## The band gap across crystals that contain copper: a search for a set value

This search looks for a crystal with a band gap of 0.40 eV, within 0.09 eV, among 16 crystals that contain copper. Each candidate is calculated separately with LDA as implemented in SIESTA 5.4.2. Geometries were taken from a prior relaxation with HSE06.

The mean atomic mass of each candidate is already known and is listed below.

```
candidate,mean atomic mass (u)
Ga6Cu2As3PTe4 (Fmm2),81.97
Cu3AgSb4S8 (Pm),65.13
Sc2CuAgO4 (P2/m),40.67
ZnGa2CdCu2S6 (P1),53.06
CuSbS2 (Pnma),62.36
CuAg3Sb4S8 (Pm),70.67
CuBiO2 (R-3m),76.13
ZnCdCu4Sn2S8 (C2),57.87
Ga3CuAs2Te2 (P-4m2),84.72
Ga3CuP2Te2 (P-4m2),73.73
Cu2GeS3 (Cc),49.32
CuAgSb2S4 (Pmn2_1),67.90
Ga6Cu2AsP3Te4 (Fmm2),76.48
AlGaCu2Se4 (I-4),67.46
AlGaCu2Te4 (I-4),91.77
CuCSN (P6_3mc),30.41
```

For crystals that contain copper, earlier results indicate that the band gap is mostly smaller where the mean atomic mass is higher. This trend is used to select the next candidate.

1. Cu3AgSb4S8 is calculated first. Its band gap is 0.79 eV.
2. As the result lies above the target, CuBiO2 is chosen next for its higher mean atomic mass of 76.13 u. It yields 0.45 eV.

The result agrees with the target of 0.40 eV within the tolerance, and this crystal is therefore the one that was sought.